For C (diamond), the pressure is varied until the lattice parameter a reaches 3.547 Å, within 0.001 Å. Each value comes from PBE+D3(BJ) in CP2K 2026.2. Settings available for runs: 0, 3, 6, 9 and 12 GPa. Intermediate values are not covered.

We start at 0 GPa and obtain 3.562 Å. The current result is too high, and pressure usually shortens the lattice parameters. The search therefore moves to 3 GPa and obtains 3.554 Å. From a linear estimate the target lies at about 5.6 GPa. Running at the nearest setting, 6 GPa, yields 3.547 Å. This meets the target of 3.547 Å within tolerance, and the search ends after three runs in total.